The task is to find, among 11 crystals of three elements, one with a Debye temperature of 645.44 K within 20.00 K. Candidates are calculated one after another using PBEsol in VASP 6.6.1. For every candidate, the mean atomic mass is already known and is given in the following table.

\begin{tabular}{lrr}
\hline
candidate & structure & mean atomic mass (u) \\
\hline
B2TeC & I-42d & 40.3 \\
CuAg2Sn & I-4m2 & 99.5 \\
Zn3CdSe4 & P3m1 & 78.1 \\
Sr2CaO3 & P-3m1 & 43.9 \\
LaLuO3 & P6\_3/mmc & 72.4 \\
Ga2BiP & I-42d & 94.8 \\
LaAlHg2 & Heusler & 141.8 \\
BaAlGe & I4\_1md & 79.0 \\
BaSnF6 & R-3m & 46.3 \\
GaCuAg & P3m1 & 80.4 \\
Mg4SiPb & P4/mmm & 55.4 \\
\hline
\end{tabular}

Earlier results for crystals of three elements show that those with a higher mean atomic mass mostly have a lower Debye temperature, and we use this to guide the choice.

First, Zn3CdSe4 is calculated, giving a Debye temperature of 239.88 K. The result is below the target, so we move to a crystal with a lower mean atomic mass. We choose B2TeC (40.3 u), which gives 717.95 K. From a straight line through the two most recent results, we need a mean atomic mass of about 46.0 u. BaSnF6, with 46.3 u, is the closest of the remaining candidates and gives 283.77 K. To bring the value up, we pick a crystal with a lower mean atomic mass: Sr2CaO3, at 43.9 u. This gives 489.28 K. After four runs, the search stops without a match. Judging by the results so far and the rule that guided the search, the crystal we want should have a mean atomic mass between 40.3 u and 43.9 u, but none of the untried candidates falls in that range. The closest result was that of B2TeC, at 717.95 K.